**Screening films with (101) faces for a target density of states near the Fermi level**

Task: among 13 films with (101) faces, find one with a density of states near the Fermi level of 1.745 states/eV per atom ± 0.020 states/eV per atom. Each candidate is calculated separately with PBEsol in GPAW 26.7.0.

Earlier calculations give the following mean nearest-neighbour distances for the candidates.

```
candidate	crystal structure	film	mean nearest-neighbour distance (Å)
Zr2Si(101)	I4/mcm	10.3 Å	2.713
YB2C2(101)	P4/mbm	5.8 Å	1.683
W2B(101)	I4/mcm	7.2 Å	2.282
MnSn2(101)	I4/mcm	6.2 Å	2.655
ZrGeSb(101)	P4/nmm	6.9 Å	2.772
SrCo2Ge2(101)	I4/mmm	11.2 Å	2.402
LaRu2P2(101)	I4/mmm	7.5 Å	2.459
Hf4NiP(101)	P4/mcc	8.0 Å	2.602
Ba2Mg(101)	I4/mcm	5.6 Å	3.498
CuO(101)	P4_2/mmc	7.5 Å	1.867
BaFe2As2(101)	I4/mmm	3.7 Å	2.518
PtGe4(101)	P4/nbm	5.7 Å	2.515
CoPtSi4(101)	P4/mmm	12.8 Å	2.330
```

Earlier results for films with (101) faces show that those with a larger mean nearest-neighbour distance mostly have a higher density of states near the Fermi level. This guides the choice of candidates. First run: PtGe4(101), giving 0.400 states/eV per atom. Too low, so next comes a crystal with a larger mean nearest-neighbour distance: Ba2Mg(101), at 3.498 Å. It gives 1.751 states/eV per atom. It meets the target 1.745 states/eV per atom, and the search ends with this crystal.